Which of 14 crystals that contain barium has a formation energy of -0.4516 eV/atom, within 0.1000 eV/atom? We calculate the formation energy one candidate at a time with MACE-MPA-0 in MACE. The candidates and their volume per atom, as found in earlier calculations, are these:

```json
[
  {"candidate": "BaSrBi3Sb3", "structure": "P-4m2", "volume per atom (Å³)": 32.20},
  {"candidate": "BaFe2BiP", "structure": "I4mm", "volume per atom (Å³)": 21.33},
  {"candidate": "BaCaLuAsO6", "structure": "P4_2/mmc", "volume per atom (Å³)": 13.11},
  {"candidate": "BaCaPd4As4", "structure": "I4/mmm", "volume per atom (Å³)": 20.75},
  {"candidate": "Ba2SrTi3O9", "structure": "P3m1", "volume per atom (Å³)": 13.10},
  {"candidate": "BaCaYSbO6", "structure": "F-43m", "volume per atom (Å³)": 14.97},
  {"candidate": "BaSrHfTiO6", "structure": "P4/nmm", "volume per atom (Å³)": 13.66},
  {"candidate": "BaNb2O6", "structure": "P4/mmm", "volume per atom (Å³)": 14.82},
  {"candidate": "BaTaPO2", "structure": "P4/mmm", "volume per atom (Å³)": 17.62},
  {"candidate": "BaTi2PbS6", "structure": "P4/mmm", "volume per atom (Å³)": 22.00},
  {"candidate": "Ba3NbRhO7", "structure": "I4mm", "volume per atom (Å³)": 15.60},
  {"candidate": "BaCa3Sb2O", "structure": "I4mm", "volume per atom (Å³)": 28.65},
  {"candidate": "BaSrZr2O6", "structure": "I-42m", "volume per atom (Å³)": 14.91},
  {"candidate": "BaZrAu2Se4", "structure": "Imm2", "volume per atom (Å³)": 31.68}
]
```

We choose candidates with one rule in mind: in earlier results for crystals that contain barium, those with a larger volume per atom mostly had a higher formation energy.

Candidate one: BaTaPO2. Result: -2.1004 eV/atom. Because the result is too low, BaCa3Sb2O is calculated next. Its volume per atom of 28.65 Å³ is larger, and it yields -1.6663 eV/atom. That's too low, so next is a crystal with a larger volume per atom: BaSrBi3Sb3, at 32.20 Å³. It gives -0.4399 eV/atom. The value is within the tolerance, so the search ends with this crystal after three runs.